Question: at which biaxial strain in the (001) plane does the volume per atom of NaTiSeS (Pmm2) reach 25.070 Å³, within 0.030 Å³? Answered by calculations with LDA in VASP 6.6.1. Given: calculations can be carried out at 0, +1, +2 and +3 % and at no intermediate or further setting.

Run 1 (0 %): 24.668 Å³. The value is too low. Given that stretching a crystal usually gives it more volume, the appropriate next setting is +1 %. The run with +1 % gives 24.881 Å³. A straight line through the last two runs reaches the target at about +1.9 %. The nearest available setting is +2 %, which gives 25.087 Å³. This is close enough to the target, and the search ends here after three runs.